## Screening crystals that contain tin by volume per atom

Calculations with PBEsol in VASP 6.6.1 are run on 8 crystals that contain tin, one after the other, until one has a volume per atom of 13.249 Å³ within 0.500 Å³.

The table below gives the known mean atomic mass for each candidate.

```
candidate    structure  mean atomic mass (u)
CaIn2Sn         P4/mmm                  97.1
Si2Ge5Sn          P3m1                  67.3
GeSn2N4            R3m                  52.3
ZrTiSn2O6         Pmm2                  47.3
SnPb4Te5          C2/m                 158.6
MgAg2SnS4         Ama2                  60.9
ZnSn              Pbca                  92.0
Ti4Zn3SnO12       Im-3                  34.9
```

The choice is guided by earlier results for crystals that contain tin. In these, the volume per atom is mostly larger where the mean atomic mass is higher. The first candidate is ZnSn. Its volume per atom comes out at 22.649 Å³. The value is above the target, so we pick a lower mean atomic mass. ZrTiSn2O6 has 47.3 u and gives 13.524 Å³. That is within the tolerance, so this crystal is the one sought. The search took two runs.